### Finding the strain along [1-100] under uniaxial stress at which LiTiO2 (R-3m) reaches a target uniaxial stress

Target: a uniaxial stress of 4.492 GPa ± 0.500 GPa for LiTiO2 (R-3m). Runs with PBEsol in VASP vary the strain along [1-100] under uniaxial stress until the target is met. Runs are possible only at -1.6, -0.8, +0.8 and +1.6 %.

The first try uses -0.8 % and yields -2.418 GPa. With the value too low, the search turns to +1.6 %, because more stretching needs more tensile stress. The run gives 4.553 GPa. This meets the target of 4.492 GPa within the tolerance, and the search stops.